We look for the share of Si replaced by Sn that brings the formation energy of Si3GeO8 (Immm) to −2.1720 eV/atom, with a tolerance of 0.0400 eV/atom, using MACE-MPA-0 calculations in MACE 0.3.16. Calculations are possible at 0, 33.3, 66.7 and 100 %, but not at any setting in between.

Starting at 66.7 %, we obtain −1.9687 eV/atom. The result is above the target. To find which way to go, we make a second run at 33.3 %, which gives −2.1970 eV/atom. This is within the tolerance, so the search stops here.